At which strain along [100] under uniaxial stress does the mean nearest-neighbour distance of Mg3ZnO4 (Pmmm) come to 2.081 Å, within 0.001 Å? This is answered with rigid-ion Morse in LAMMPS. The calculations cover only the settings -3, -2, -1 and 0 %.

Starting at 0 %, the value is 2.103 Å. The result so far is too high. Since stretching a crystal usually moves its atoms apart, the next setting is −2 %. It gives 2.089 Å. By a linear estimate from the last two runs, the target lies at about −3.1 %. The next run is at −3 %, the closest setting. It gives 2.082 Å. That is within the tolerance, so no further run is needed.

All runs described above are collected in the following table. They appear in the order of calculation.

| strain (%) | mean nearest-neighbour distance (Å) |
|---|---|
| 0 | 2.103 |
| −2 | 2.089 |
| −3 | 2.082 |